Among 9 crystals of space group Pm-3m, one with a bulk modulus of 209.3 GPa, within 7.0 GPa, is to be found. Candidates are calculated one at a time with MACE-MPA-0 in MACE 0.3.16. Known mean nearest-neighbour distance of the candidates, from previous calculations:

```
candidate  mean nearest-neighbour distance (Å)
Cr3AlN                                    2.08
La3InN                                    2.77
Hf3TiC4                                   2.30
Sc3InN                                    2.42
Fe3NiN                                    2.03
Sc3AlN4                                   2.22
Y3InN                                     2.62
BaEu3O4                                   2.62
Hf3NbO8                                   2.19
```

The choice was guided by earlier results for crystals of space group Pm-3m: where the mean nearest-neighbour distance is larger, the bulk modulus is mostly lower.

1. For Y3InN, taken first, the bulk modulus is 83.9 GPa.
2. To bring the result up, Sc3AlN4 is calculated next, with a smaller mean nearest-neighbour distance of 2.22 Å. It gives 215.8 GPa.

With this, a crystal matching the target of 209.3 GPa is identified. The search ends here.